Which of these 11 crystals that contain titanium reaches a bulk modulus of 264 GPa (within 5 GPa)? We check one candidate after another with PBEsol calculations in the unnamed code. Earlier calculations give the volume per atom for each candidate:

```
candidate    structure  volume per atom (Å³)
HfTiN           Pmn2_1                 13.57
TiRu2Ge         P4/mmm                 13.76
HfTiCN            P4mm                 10.84
TiNbAl5W        P4/mmm                 15.64
Ti2CuMo        Heusler                 14.54
TiTaRu2         P4/mmm                 14.78
Zr4Ti4Cu3Ag       I4mm                 17.25
BaSrTi2O6        Fm-3m                 12.16
TiIrRuW           P4mm                 14.79
TiTa2Si6          C222                 14.13
Ti4Ni3PtGe4      P-43m                 15.30
```

To choose among the candidates, we lean on earlier results for crystals that contain titanium. In those, a larger volume per atom mostly came with a lower bulk modulus. First up is TiRu2Ge, with a bulk modulus of 237 GPa. To bring the value up, we choose a crystal with a smaller volume per atom, namely HfTiN (13.57 Å³). The result is 204 GPa. For HfTiN, the value went the wrong way despite the rule of thumb. Clearly the volume per atom does not tell the whole story, but we keep going. To bring the value up, we choose a crystal with a smaller volume per atom, namely HfTiCN (10.84 Å³). The result is 265 GPa. This is close enough to the target of 264 GPa, so the search ends with this crystal after three runs.